Among 11 crystals of space group F-43m, we look for one with a density of 8.535 g/cm³ ± 0.300 g/cm³. Candidates are calculated one by one with r2SCAN in the unnamed code.

Known beforehand is the mean atomic mass of every candidate:

| candidate | mean atomic mass (u) |
|---|---|
| AlNiCu2 | 53.19 |
| BaNaLaTeO6 | 52.28 |
| TiIrWMo | 129.97 |
| InCu4Pd | 79.24 |
| ZrTiIrMo | 106.82 |
| LiInCo4Se8 | 70.66 |
| Si7SnC8 | 25.71 |
| BaTaAlPbO6 | 64.85 |
| Ta4FeTe4Se4 | 123.53 |
| LiTi4CuS8 | 37.03 |
| TiNi4PbO8 | 44.13 |

Since earlier results for crystals of space group F-43m mostly pair a higher mean atomic mass with a higher density, the search is guided by the mean atomic mass.

AlNiCu2 is calculated first and gives 7.580 g/cm³.

The value falls short of the target, so the choice moves to a higher mean atomic mass. BaTaAlPbO6 (64.85 u) gives 8.701 g/cm³.

The search is over: this is the crystal sought. Total: two runs.